To find the strain along [1-100] under uniaxial stress giving TiVCN (R3m) a uniaxial stress of 9.5 GPa (tolerance 1.0 GPa), a series of PBEsol calculations was run in VASP. Calculations are available only at the following settings: -2, -1, +1 and +2 %.

At +1 %, the calculated value is 5.0 GPa.

Given that the present value is too low and that more stretching needs more tensile stress, the appropriate next setting is +2 %. It gives 9.6 GPa.

Result: +2 %, with 9.6 GPa. The target of 9.5 GPa is met after two runs.

Interpolated between the calculated settings, the point at which the value equals 9.5 GPa lies at about +1.98 %.